# Screening crystals with the zinc-blende structure by density

Target: a density of 4.19 g/cm³, within 0.20 g/cm³. Candidates: 10 crystals with the zinc-blende structure. Method: PBE in VASP 6.6.1, one candidate per run.

Each candidate's mean atomic mass is known in advance and listed below.

| candidate | mean atomic mass (u) |
|---|---|
| AuBi | 203.0 |
| SiPb | 117.6 |
| TiAl | 37.4 |
| TiB | 29.3 |
| NaOs | 106.6 |
| NiO | 37.3 |
| PbSe | 143.1 |
| ZrB | 51.0 |
| HfB | 94.7 |
| SrTe | 107.6 |

For crystals with the zinc-blende structure, earlier results show mean atomic mass and density mostly rising together. A higher mean atomic mass therefore points to a higher density.

For PbSe, the first candidate, the density comes out as 5.79 g/cm³.

This is too high, so the next candidate has a lower mean atomic mass: NaOs, at 106.6 u. It gives 5.05 g/cm³.

The last two results, joined by a straight line, place the target at a mean atomic mass of about 64.2 u. ZrB, at 51.0 u, is nearest and gives 4.58 g/cm³.

Since the result lies above the target, TiAl comes next, with a lower mean atomic mass of 37.4 u. Its value is 2.27 g/cm³.

The search closes here. From the results and the rule used to pick candidates, the wanted mean atomic mass lies between 37.4 u and 51.0 u, and none of the untried crystals has a value in that range. Closest so far: ZrB, with 4.58 g/cm³.